### A target effective electron mass among crystals that contain tellurium

We search 10 crystals that contain tellurium for an effective electron mass of 0.284 mₑ, within 0.009 mₑ, calculating one candidate after another with PBE+D3 in GPAW. Structure relaxation was done first, with PBEsol, and the values here build on those structures.

Here is the band gap of each candidate, as found in earlier calculations.

```
candidate           band gap (eV)
Cd4Te3S (Cm)                 0.47
MgCdTe2 (R3m)                1.37
ZnCdTe2 (R3m)                0.84
Zn2TeSe (P3m1)               0.58
Cd4TeS3 (Cm)                 0.48
CdTe (wurtzite)              0.81
MgTe2 (Pa-3)                 1.04
Mg2ZnHgTe4 (Cm)              1.02
Zn6Te3SeS2 (P-4m2)           1.01
BeTe (zinc blende)           3.01
```

For crystals that contain tellurium, earlier results point to a pattern: when the band gap is larger, the effective electron mass is mostly larger as well. We choose candidates with that in mind.

1. Starting with MgCdTe2, we get 0.115 mₑ.
2. Too low, which points to a larger band gap. BeTe, at 3.01 eV, gives 0.285 mₑ.

That matches the target 0.284 mₑ within the tolerance, so this is the crystal we wanted.